Which of 11 molybdenum-doped crystals reaches a maximum gap near the Fermi level of 0.780 eV? A deviation of up to 0.100 eV is accepted. The candidates are calculated one after the other, using r2SCAN in the unnamed code. Input data: the distance to the site's neighbours of each candidate, from earlier calculations.

| candidate | crystal structure | defect | mean distance to neighbours (Å) |
|---|---|---|---|
| ZnWO4 | P2/c | Mo-doped, cell of 24 atoms | 1.95 |
| Cu2O | Pn-3m | Mo-doped, cell of 48 atoms | 2.09 |
| CdSiP2 | I-42d | Mo-doped, cell of 40 atoms | 2.36 |
| Ta3NbN4O4 | Cm | Mo-doped, cell of 48 atoms | 2.03 |
| ZnO | wurtzite | Mo-doped, cell of 36 atoms | 1.98 |
| MgSe | zinc blende | Mo-doped, cell of 54 atoms | 2.62 |
| V2O5 | C2/c | Mo-doped, cell of 42 atoms | 1.78 |
| Ge | diamond | Mo-doped, cell of 54 atoms | 2.49 |
| HfW2O8 | P-3m1 | Mo-doped, cell of 33 atoms | 1.77 |
| LaAlO3 | R-3c | Mo-doped, cell of 40 atoms | 2.05 |
| Y3TaO7 | Cmcm | Mo-doped, cell of 44 atoms | 1.97 |

For molybdenum-doped crystals, earlier results link the distance to the site's neighbours to the maximum gap near the Fermi level. A larger distance to the site's neighbours mostly means a smaller maximum gap near the Fermi level. Candidates are chosen accordingly. The first candidate is Mo-doped LaAlO3. Its maximum gap near the Fermi level comes out as 2.405 eV. The value lies above the target. So the next candidate should have a larger distance to the site's neighbours. Mo-doped Ge is chosen, at 2.49 Å. Its result is 0.354 eV. A linear estimate from the last two results gives a distance to the site's neighbours of about 2.40 Å. The closest remaining candidate is Mo-doped CdSiP2, with 2.36 Å. Its result is 0.788 eV. This is the crystal looked for. The search concludes.